### Finding a wanted ionisation energy among films that contain antimony

Using HSEsol in VASP, the ionisation energy is calculated for candidates from a set of 10 films that contain antimony, one after another, until one reaches 5.21 eV within 0.04 eV. All structures had first been relaxed using PBEsol, and these calculations start from the relaxed geometries.

From earlier calculations, the band gap is known for every candidate. The values are shown below.

```
candidate              crystal structure                     film  band gap (eV)
Sc5Al5In10Sb4N16(010)                  –   8 Å, Sb at the surface            1.6
In3BiSb2(10-10)                        –  12 Å, Bi at the surface            0.9
GaInSb2(11-20)                      P3m1                    8.9 Å            1.4
AlBSbAs(11-20)                       R3m                    5.8 Å            0.4
GaSb(10-10)                     wurtzite                   14.9 Å            0.9
In3Sb2As(10-10)                        –  12 Å, As at the surface            1.1
In20Sb2As3P15(11-20)                   –  10 Å, Sb at the surface            1.4
Sr2Zn2SbAsF2(100)                      –   8 Å, Sb at the surface            1.1
Ga2In2SbAsN2(11-20)                    –   7 Å, Sb at the surface            0.4
BiSb(11-20)                          R3m                   13.3 Å            0.4
```

The choice is guided by earlier results for films that contain antimony, in which a larger band gap was mostly accompanied by a higher ionisation energy.

Starting with Sr2Zn2SbAsF2(100), the search obtains an ionisation energy of 3.63 eV. The value falls short of the target. The next choice is Sc5Al5In10Sb4N16(010), which has a larger band gap of 1.6 eV, and the calculation gives 5.88 eV. The value exceeds the target. The next choice is GaInSb2(11-20), which has a smaller band gap of 1.4 eV, and the calculation gives 5.19 eV. That result is within the tolerance, so this is the crystal that was sought.